SiGe (zinc blende): finding the share of Ge replaced by C that gives a chosen volume per atom

For SiGe (zinc blende), the volume per atom depends on the share of Ge replaced by C. Runs with PBEsol in VASP are used to find where it equals 21.5 Å³, within 0.5 Å³. The available runs are limited to 0, 25, 50, 75 and 100 %.

The search starts at 50 %, where the value is 14.9 Å³.

This is too low. One run does not show which way to go, so a second run follows at 75 %. It gives 12.6 Å³.

The last step went the wrong way. The next run is on the other side, at 25 %, and gives 17.9 Å³.

The last step went the right way but not far enough. The next run, further on at 0 %, gives 21.3 Å³.

This meets the target of 21.5 Å³ within the tolerance. The search stops after four runs.

The complete sequence of runs is given in the table that follows. Each row corresponds to one run, in chronological order.

```
share replaced (%)	volume per atom (Å³)
50	14.9
75	12.6
25	17.9
0	21.3
```